The task is to find the biaxial strain in the (001) plane at which the density of AlMo3 (Pm-3n) reaches 8.45 g/cm³, within 0.03 g/cm³. Calculations with PBEsol in GPAW answer it. The search is limited to -2.4, -1.2, 0, +1.2 and +2.4 %. Runs cannot be made at any other setting.

First run: at -1.2 %, the value is 8.92 g/cm³. So far the result is too high. Since stretching a crystal usually lowers its density, the search moves to +1.2 %. That run gives 8.62 g/cm³. A linear estimate from the last two runs points to about +2.6 %. The closest setting that can be used is +2.4 %. The result there is 8.47 g/cm³. That is close enough to 8.45 g/cm³. No further runs are needed.